Crystals that contain boron screened for a target density

The aim is to identify, among 13 crystals that contain boron, one whose density equals 5.1 g/cm³ within 0.1 g/cm³. Each candidate is calculated separately in UPET using PET-MAD-S 1.6+D3(BJ). The table below gives the known mean atomic mass for every candidate.

| candidate | mean atomic mass (u) |
|---|---|
| B3AsN2 (I-4m2) | 22.56 |
| Al4B4SbAs3N4 (P-6m2) | 34.61 |
| BSb (zinc blende) | 66.28 |
| Al2B3As2P3 (Cm) | 32.92 |
| AlBPN (P3m1) | 20.69 |
| AlBN2 (R3m) | 16.45 |
| B4PN3 (R-3m) | 14.53 |
| B4As3N (Pmm2) | 35.25 |
| InB7N8 (Cm) | 18.91 |
| AlGa2B3P6 (Cm) | 32.06 |
| Al3BN4 (Cm) | 18.47 |
| Al2GaB3P6 (Cm) | 28.50 |
| AlB5PN5 (Cm) | 15.17 |

In earlier results for crystals that contain boron, those with a higher mean atomic mass have, for the most part, a higher density. The selection of candidates takes this into account.

AlB5PN5 is taken as the starting candidate, and its density is found to be 2.2 g/cm³. Too low. The search turns to B4As3N, whose mean atomic mass of 35.25 u is higher, and finds 5.1 g/cm³. B4As3N meets the target, with 5.1 g/cm³, after two runs.